### A search among crystals that contain yttrium for a given refractive index at 589 nm

To find a crystal among 11 crystals that contain yttrium whose refractive index at 589 nm equals 2.06 within 0.06, we calculated the refractive index at 589 nm candidate by candidate using PBEsol in VASP.

Values of the band gap for all candidates are available from earlier calculations and are listed below.

```
candidate,structure,band gap (eV)
Lu2YAlN,P4/mmm,0.000
LuYO3,Pnma,4.221
YAlO3,cubic perovskite,2.800
YCuS2,P-4m2,1.221
Y2Se3,P-3m1,1.012
LaYO3,cubic perovskite,2.045
Y3AlN,Pm-3m,0.000
YScC3N6,Cm,2.006
LaLu2YO6,Pmn2_1,4.409
Y2TaNbO8,P2,3.551
LaYAl2O6,P-3m1,3.450
```

Among crystals that contain yttrium, earlier results indicate that a larger band gap is mostly accompanied by a lower refractive index at 589 nm. This relation was used to select the next candidate.

1. The first candidate, Y3AlN, gives a refractive index at 589 nm of 3.63.
2. This is above the target, so we turned to a crystal with a larger band gap, namely LaYAl2O6 (3.450 eV), which gives 2.08.

With agreement within the tolerance, this crystal is the one sought, found after two runs.